### VGaO4 (Cmmm): setting the mean nearest-neighbour distance by means of the pressure

To determine the pressure at which VGaO4 (Cmmm) attains a mean nearest-neighbour distance of 1.864 Å, within 0.002 Å, a series of PBE calculations was carried out in VASP. Only the settings 0, 5, 10 and 15 GPa can be examined, as the runs are restricted to these values.

A first run at 5 GPa produces 1.886 Å. It is known that pressure usually brings the atoms closer together. As the result so far was too high, the search continued with 15 GPa, yielding 1.864 Å. That result falls within the tolerance, which brought the search to an end.